We look for a crystal among 13 crystals that contain oxygen whose density is 6.91 g/cm³, to within 0.20 g/cm³. Each candidate is calculated separately with PBE, using CP2K.

Each candidate is listed below with its mean atomic mass, which is known in advance.

\begin{tabular}{lrr}
\hline
candidate & structure & mean atomic mass (u) \\
\hline
Si3C2O10 & C2 & 17.9 \\
In2O & Pn-3m & 81.9 \\
SiGeSn2O8 & C2 & 38.8 \\
CaTaO3 & cubic perovskite & 53.8 \\
Ba2CuTeO2 & P4/mmm & 83.0 \\
Li2CdSiO4 & C2/m & 27.3 \\
BaTi2PbO6 & I4mm & 53.6 \\
Cd2SeSO8 & C2/m & 38.7 \\
LiZr2BiO6 & P4/mmm & 49.4 \\
MnZnSO & P3m1 & 42.1 \\
Al2Tl2SO3 & R-3m & 67.8 \\
CaZrNbPbO6 & F-43m & 52.7 \\
TiCO4 & F-43m & 20.6 \\
\hline
\end{tabular}

Previous results for crystals that contain oxygen suggest a rule we can use here: a higher mean atomic mass mostly comes with a higher density. We pick candidates accordingly.

1. For CaZrNbPbO6, the first candidate, the density is 6.30 g/cm³.
2. That is too low, so a crystal with a higher mean atomic mass is next: BaTi2PbO6, with a mean atomic mass of 53.6 u. It gives 6.37 g/cm³.
3. The result is below the target. We therefore choose a candidate with a higher mean atomic mass, namely CaTaO3 (53.8 u), and obtain 6.96 g/cm³.

This value matches the target of 6.91 g/cm³, so the crystal is the one sought, and we stop here.